At what biaxial strain in the (0001) plane would the density of Mo4TeSe3S4 (P3m1) reach 6.208 g/cm³, within 0.020 g/cm³? Calculations with PBE+D3(BJ) in VASP 6.6.1 were used to find out. Only a fixed set of settings was available for the simulations: 0, +0.75, +1.5 and +2.25 %.

At 0 %, the starting point, the result was 6.402 g/cm³. The value so far was too high. Since stretching a crystal usually lowers its density, the next run used +1.5 %, which gave 6.245 g/cm³. The change was in the right direction but too small, so +2.25 % was tried next and gave 6.170 g/cm³. The search ended without a match. Between +1.5 % and +2.25 %, adjacent in the list of settings, the result passed through 6.208 g/cm³, but neither run was close enough. The nearer result belonged to +1.5 %, at 6.245 g/cm³. Drawing a straight line between the two suggested the target would be reached at roughly +1.87 %.